Here we search among 11 films with (110) faces that contain sulfur for an electron affinity of 1.8 eV. A result within 0.1 eV counts as a match. We calculate the candidates one after another with LDA in VASP. Before we begin, it helps to look at the band gap of each candidate. The values come from earlier calculations and are shown below.

```
candidate     crystal structure    film  band gap (eV)
Na2S(110)          antifluorite  20.3 Å            2.3
SnS2(110)                 I-42d   7.6 Å            1.3
AgGaS2(110)               I-42d   7.9 Å            1.7
Mg3ZnS4(110)             P4/mmm  12.7 Å            1.2
IrSbS(110)               Pmn2_1  12.1 Å            0.3
Cd2SeS(110)              P4/mmm   5.5 Å            0.6
ZrSnS4(110)                Imma  10.2 Å            1.1
BaS(110)              rock salt   4.4 Å            2.4
SnSeS(110)               I4_1md   5.3 Å            0.6
Pb5SeS4(110)             I4/mmm   5.9 Å            1.2
Ga2S3(110)                 Imm2  13.7 Å            2.1
```

Let us use what is already known about films with (110) faces that contain sulfur. For these crystals, earlier results show that a larger band gap mostly comes with a smaller electron affinity, and this helps us decide which candidate to try. The first candidate is AgGaS2(110). Its electron affinity comes out as 4.5 eV. To bring the value down, a crystal with a larger band gap is needed. BaS(110), with a band gap of 2.4 eV, gives 1.8 eV. Because this result is within the tolerance, this crystal is the one we were looking for.